### Screening of crystals that contain phosphorus for a target elastic constant C33

Among 11 crystals that contain phosphorus, a crystal with an elastic constant C33 of 35 GPa within 8 GPa is sought. The elastic constant C33 is calculated for one candidate at a time, with PBE+D3(BJ) in CP2K 2026.2.

Values of formation energy from earlier calculations are available for all candidates. They are given below.

```
candidate  structure  formation energy (eV/atom)
GaAlP2           R3m                      −0.525
Al3As2P        I-4m2                      −0.492
Sn2P        I4_1/amd                       0.019
AlInSbP         P3m1                      −0.191
B2PN           P-4m2                      −0.393
Al3AsP2         P3m1                      −0.556
Al4AsP3          R3m                      −0.559
In4SbP3        I-42m                      −0.139
InP         wurtzite                      −0.196
GePbP2           R3m                       0.160
Al2PN            R3m                      −0.722
```

The choice is guided by earlier results for crystals that contain phosphorus, in which a higher formation energy mostly came with a lower elastic constant C33.

Calculation of the first candidate, Al3As2P, yields 116 GPa. As the last value lies above the target, B2PN, with a higher formation energy of −0.393 eV/atom, follows. It yields 508 GPa. The value obtained for B2PN moved in the wrong direction, so the formation energy alone does not decide the outcome. Further candidates are calculated. A higher formation energy is sought because the last value is too high. The candidate GePbP2 (0.160 eV/atom) is taken and gives 39 GPa. This crystal is therefore the one sought, and the search ends after three runs.